At which biaxial strain in the (0001) plane does Sc2Te2Se (R-3m) reach a volume per atom of 28.29 Å³, within 0.06 Å³? We determine this by r2SCAN+rVV10 calculations with the unnamed code. Each run must use one of the settings 0, +0.8, +1.6 and +2.4 %. Other settings are not available.

Run 1 is made at 0 %. Result: 27.46 Å³.

Known from physics: stretching a crystal usually gives it more volume. With the current value too low, the search moves to +0.8 % and obtains 27.78 Å³.

A straight line through the last two runs reaches the target at about +2.07 %. The nearest available setting is +2.4 %, which gives 28.41 Å³.

The runs at +0.8 % and +2.4 % lie on either side of the target. A run at +1.6 %, between them, gives 28.09 Å³.

Result of the search: no setting found. Neighbouring settings +1.6 % and +2.4 % give values on either side of the target of 28.29 Å³, and both are outside the tolerance. Closest setting: +2.4 %, at 28.41 Å³. Linear estimate for the target: about +2.10 %.

Below, the runs described in this section are listed in the order in which they were done.

| strain (%) | volume per atom (Å³) |
|---|---|
| 0 | 27.46 |
| 0.8 | 27.78 |
| 2.4 | 28.41 |
| 1.6 | 28.09 |